Matching a set density within a group of crystals with the Heusler structure

The search looks among 13 crystals with the Heusler structure for one with a density of 15.90 g/cm³, within 0.30 g/cm³. Each candidate is calculated in turn with PBE in Quantum ESPRESSO. The table lists the candidates with their known mean atomic mass.

```
candidate	mean atomic mass (u)
MnAlAu2	119.0
Co2PtGe	96.4
ZrCdCu2	82.7
ScInPd2	93.2
Zn2CuAu	97.8
FeCo2Ge	61.6
BeAlNi2	38.3
PtRu2W	145.3
AgRu2W	123.5
MnAlPt2	118.0
MnCo2Si	50.2
Co2PdGe	74.2
VAlFe2	47.4
```

Earlier results for crystals with the Heusler structure show that those with a higher mean atomic mass mostly have a higher density. This trend guided the choice of candidates.

1. The first calculation, for MnAlAu2, gives 12.13 g/cm³.
2. This is too low. A crystal with a higher mean atomic mass is next. This is PtRu2W, with a mean atomic mass of 145.3 u. It gives 16.10 g/cm³.

This is the crystal that was looked for. No further crystals were checked.